### Dependence of the volume per atom of Ba2ZrSnO6 (P4/mmm) on biaxial strain in the (001) plane

The question is at which biaxial strain in the (001) plane the volume per atom of Ba2ZrSnO6 (P4/mmm) reaches 14.822 Å³, within 0.040 Å³. Calculations with MACE-MPA-0 in MACE answer it. Calculations are available only at -1.2, 0, +1.2 and +2.4 %, so the answer must be chosen from these settings.

The search begins at 0 % with a value of 15.049 Å³. The value so far is too high. Since stretching a crystal usually gives it more volume, the next run uses -1.2 %, which gives 14.801 Å³. This meets the target of 14.822 Å³ within the tolerance, and no further runs are needed. Interpolating between the calculated settings, 14.822 Å³ itself corresponds to roughly -1.10 %.